Goal: find the pressure at which Al3GaIn2N6 (P3m1) has a lattice parameter c of 15.893 Å (±0.010 Å). All runs used PBE in VASP 6.6.1. Runs are only available at 0, 2.5, 5 and 10 GPa.

The first run, at 0 GPa, gives 16.151 Å.

Pressure usually shortens the lattice parameters. With the current value too high, that points to 2.5 GPa, and the run there gives 16.078 Å.

Drawing a straight line through the last two results gives about 8.8 GPa. At 10 GPa, the closest setting, the result is 15.888 Å.

This is within the tolerance, and the search is done.